PBEsol calculations with the unnamed code locate the pressure giving V3GeN (Cmcm) a mean nearest-neighbour distance of 2.070 Å (tolerance 0.001 Å). Calculations are available only at 0, 2.5, 5, 7.5 and 10 GPa.

The first run, at 0 GPa, gives 2.087 Å. The current value is too high, and pressure usually brings the atoms closer together. The search therefore moves to 5 GPa, with 2.075 Å. A straight line through the last two runs reaches the target at about 7.1 GPa. The nearest available setting, 7.5 GPa, gives 2.070 Å. This meets the target of 2.070 Å within tolerance, ending the search after three runs.